A target mean nearest-neighbour distance among crystals that contain boron

Using PET-OMat-S in UPET, we work through 12 crystals that contain boron, one at a time, in search of a mean nearest-neighbour distance of 2.402 Å within 0.030 Å.

For all candidates, the mean atomic mass is known in advance, as the following table shows.

| candidate | structure | mean atomic mass (u) |
|---|---|---|
| InB2N3 | P3m1 | 30 |
| ScPb3B3 | R3m | 100 |
| WB | Cmcm | 97 |
| La3Fe4Ru4B6 | Fmm2 | 65 |
| In4B4Sb5As3 | Pmm2 | 84 |
| B5SbAs4 | R3m | 48 |
| InBP2 | P-3m1 | 47 |
| AlInB2N4 | P3m1 | 27 |
| ScAl2B5N8 | Cm | 17 |
| In5BSbAs4P | Pm | 86 |
| VCd2BO6 | R3 | 38 |
| LaLuB4C4 | P4/m | 41 |

The choice follows a trend from earlier results for crystals that contain boron: where the mean atomic mass is higher, the mean nearest-neighbour distance is mostly larger as well.

The search starts at InBP2, whose mean nearest-neighbour distance is 2.341 Å.

Since the result is too low, the next candidate has a higher mean atomic mass. We choose B5SbAs4 (48 u) and obtain 2.096 Å.

For B5SbAs4, the result departs from the target despite the rule of thumb. The mean atomic mass alone does not determine the outcome. To bring the result up, we take a crystal with a higher mean atomic mass, namely In4B4Sb5As3 at 84 u. Its result is 2.391 Å.

This crystal meets the target of 2.402 Å, and the search stops.